### Finding the biaxial strain in its plane that gives ZrTiPtS6 (single layer) a chosen effective electron mass

The target is an effective electron mass of 1.18 mₑ for ZrTiPtS6 (single layer), within 0.01 mₑ, and the variable to adjust is the biaxial strain in its plane. Each run was a calculation with GLLB-SC in GPAW. Prior to the calculations reported here, each structure was relaxed with r2SCAN. In practice, runs were possible at the following settings and no others: 0, +0.75, +1.5 and +3 %.

At 0 %, the first calculation gives 1.22 mₑ. The first run used the setting at one end of the available range, and the value it gave was too high. This meant that only the settings on one side of it were left to try, so the next run used +1.5 %, which gave 1.14 mₑ. A linear estimate from the last two runs puts the target at roughly +0.75 %, so the next run was at +0.75 %, the closest setting available. It gives 1.18 mₑ. This lies close enough to the target of 1.18 mₑ, and the search was therefore stopped after three runs.